## Picking a crystal by surface energy among films with (001) faces that contain tungsten

In this exercise, the surface energy of 14 films with (001) faces that contain tungsten is calculated one at a time with PET-OMAD-S in UPET 0.3.1 until one comes within 0.100 J/m² of 3.952 J/m².

Before starting, look at the mean nearest-neighbour distance of the candidates, which earlier calculations provide:

```
candidate     crystal structure    film  mean nearest-neighbour distance (Å)
ZnWO4(001)                 P2/c   4.9 Å                                 1.80
V4W3(001)                I4/mmm  10.6 Å                                 2.57
WP(001)                    Pnma  12.5 Å                                 2.44
WO2(001)               P4_2/mnm   5.4 Å                                 1.91
V2WGe6(001)                C222  19.9 Å                                 2.55
AlWO4(001)               P2_1/c  10.0 Å                                 1.87
AlW2(001)                  Fmmm   6.5 Å                                 2.68
VW2(001)                   Fmmm  19.5 Å                                 2.60
NbW2Si6(001)               C2/m  13.5 Å                                 2.55
HfWO4(001)                 P2_1  10.3 Å                                 2.00
CaWO4(001)               I4_1/a   8.6 Å                                 1.89
Al12W(001)                 Im-3   7.5 Å                                 2.68
Ta2WSi6(001)               C222  19.7 Å                                 2.55
W2C(001)                   Pbcn   7.8 Å                                 2.08
```

The choice is guided by earlier results for films with (001) faces that contain tungsten, where a higher surface energy is mostly found together with a larger mean nearest-neighbour distance.

The first candidate is CaWO4(001), with a surface energy of 0.487 J/m². Since the result is too low, we pick a crystal with a larger mean nearest-neighbour distance, namely AlW2(001) (2.68 Å), and get 3.947 J/m². Since the result lies within the tolerance, the search is over and this crystal is the one sought.